For GaN (wurtzite), the question is which pressure brings the bulk modulus to 236.2 GPa within 2.0 GPa. Calculations with PBEsol in Quantum ESPRESSO were used to find out. For this part of the report, the only settings that could be modelled were 0, 3, 6, 9 and 12 GPa.

At 12 GPa, the first calculation gives 240.5 GPa.

The first run used the setting at one end of the available range, and the value it gave was too high. This meant that only the settings on one side of it were left to try, so the next run used 9 GPa, which gave 228.4 GPa.

None of the available settings met the tolerance. The target, 236.2 GPa, lies between the results for 9 GPa and 12 GPa, two neighbouring settings, and 12 GPa comes closest with 240.5 GPa. Drawing a straight line between the two results gives an estimate of about 10.9 GPa for the target.